Target: a change in volume per atom of 1.93 %, within 0.20 %. Candidates: 13 point defects in crystals that contain arsenic. Each is calculated in turn with PET-OMat-S+D3(BJ) in UPET 0.3.1. For each candidate, the distance to the site's neighbours was calculated earlier. The table below collects these values.

```json
[
  {"candidate": "AlIn5As6", "crystal structure": "Cm", "defect": "Mg-doped, cell of 48 atoms", "mean distance to neighbours (Å)": 2.5690},
  {"candidate": "AlGaSbAs", "crystal structure": "Pmm2", "defect": "Cd-doped, cell of 32 atoms", "mean distance to neighbours (Å)": 2.6916},
  {"candidate": "Al6SbAsP4", "crystal structure": "Cm", "defect": "S-doped, cell of 36 atoms", "mean distance to neighbours (Å)": 2.4391},
  {"candidate": "Ga2AsP", "crystal structure": "P3m1", "defect": "11.1% S", "mean distance to neighbours (Å)": 2.4782},
  {"candidate": "Sb2AsS2", "crystal structure": "C2/m", "defect": "Te-doped, cell of 30 atoms", "mean distance to neighbours (Å)": 2.7972},
  {"candidate": "SiPbAs2", "crystal structure": "R3m", "defect": "In-doped, −1.5% biaxial strain in the (0001) plane, cell of 28 atoms", "mean distance to neighbours (Å)": 2.7020},
  {"candidate": "In5As4P", "crystal structure": "Cm", "defect": "20% Zn", "mean distance to neighbours (Å)": 2.4279},
  {"candidate": "GaIn4AsP4", "crystal structure": "R3m", "defect": "Se-doped, cell of 30 atoms", "mean distance to neighbours (Å)": 2.7206},
  {"candidate": "Al3Sb2As", "crystal structure": "P3m1", "defect": "Se-doped, cell of 36 atoms", "mean distance to neighbours (Å)": 2.5601},
  {"candidate": "Al3Ga4As6P", "crystal structure": "R3m", "defect": "25% Ge", "mean distance to neighbours (Å)": 2.4125},
  {"candidate": "BAs", "crystal structure": "zinc blende", "defect": "Se-doped, cell of 32 atoms", "mean distance to neighbours (Å)": 2.1044},
  {"candidate": "Ga3As2P", "crystal structure": "P3m1", "defect": "N-doped, cell of 36 atoms", "mean distance to neighbours (Å)": 2.0752},
  {"candidate": "AlAs", "crystal structure": "Imm2", "defect": "Pb-doped, −1.5% biaxial strain in the (110) plane, cell of 32 atoms", "mean distance to neighbours (Å)": 2.6950}
]
```

For point defects in crystals that contain arsenic, earlier results link the distance to the site's neighbours to the change in volume per atom. A larger distance to the site's neighbours mostly means a larger change in volume per atom. Candidates are chosen accordingly.

First, In5As4P with 20% Zn is tried. Its change in volume per atom is −5.53 %.

Since the value is too low, Te-doped Sb2AsS2 follows. Its distance to the site's neighbours of 2.7972 Å is larger. The calculation gives 2.30 %.

A straight line through the last two results puts the target at a distance to the site's neighbours of about 2.7797 Å. Among those left, Se-doped GaIn4AsP4 comes nearest, at 2.7206 Å. It gives 1.29 %.

Outcome: no crystal found. Range expected for the distance to the site's neighbours: 2.7206 Å to 2.7972 Å. This range follows from the results so far and the search rule. No untried candidate lies within it. Closest result: 2.30 %, obtained for Te-doped Sb2AsS2. Runs made in total: three runs.